The aim of this search is to find the biaxial strain in the (0001) plane at which the density of NiAs (NiAs type) reaches 7.82 g/cm³, within 0.01 g/cm³. The question is answered with PBE calculations in the unnamed plane-wave code. For this question, the available settings are -2.4, -1.6, -0.8 and 0 %. Runs at any setting in between cannot be made.

Starting at 0 %, the calculation returns 7.63 g/cm³. Stretching a crystal usually lowers its density, as is known from physics. With the current value too low, this fixes the side on which the next setting lies, and -1.6 % was therefore run. Its result was 7.76 g/cm³. A linear estimate from the last two points puts the target at roughly -2.34 %. The next run is therefore made at -2.4 %, the nearest available setting, and gives 7.82 g/cm³. This is close enough to the target to end the search, which took three runs in total.

The table below lists all of the runs described above, in the order in which they were carried out.

<table>
<tr><th>strain (%)</th><th>density (g/cm³)</th></tr>
<tr><td>0</td><td>7.63</td></tr>
<tr><td>-1.6</td><td>7.76</td></tr>
<tr><td>-2.4</td><td>7.82</td></tr>
</table>